The surface energy across films that contain tungsten: locating a target value

We search 11 films that contain tungsten for one with a surface energy of 1.66 J/m² within 0.10 J/m², calculating surface energy with PBEsol in the unnamed plane-wave code for one candidate at a time.

Previously calculated mean nearest-neighbour distances for all candidates are as follows.

```
candidate,crystal structure,film,mean nearest-neighbour distance (Å)
TiWPC(11-20),R3m,6.3 Å,2.1610
W2B(101),I4/mcm,5.4 Å,2.2859
TiW(010),Cmmm,9.0 Å,2.6568
TaWN2(010),Cm,4.5 Å,1.9647
CoW(11-20),WC type,4.0 Å,2.4393
W3Mo2(010),Fmmm,6.7 Å,2.6636
WP2(010),Cmc2_1,16.7 Å,2.2714
AlWO4(010),P2_1/c,9.0 Å,1.8457
Nb2VWO8(010),Cmm2,6.8 Å,1.9201
W4Mo3(110),I4/mmm,8.9 Å,2.6542
TaW6(010),Fmmm,6.7 Å,2.6908
```

Previous results for films that contain tungsten establish a tendency for the surface energy to be higher where the mean nearest-neighbour distance is larger. The search makes use of this.

1. The search starts with W2B(101): 3.69 J/m².
2. Since the result is too high, the next candidate has a smaller mean nearest-neighbour distance. Nb2VWO8(010), with 1.9201 Å, gives 0.98 J/m².
3. A linear estimate in mean nearest-neighbour distance gives about 2.0119 Å. The best match left is TaWN2(010) (1.9647 Å), with 1.63 J/m².

The crystal therefore matches the target of 1.66 J/m² within tolerance, after three runs.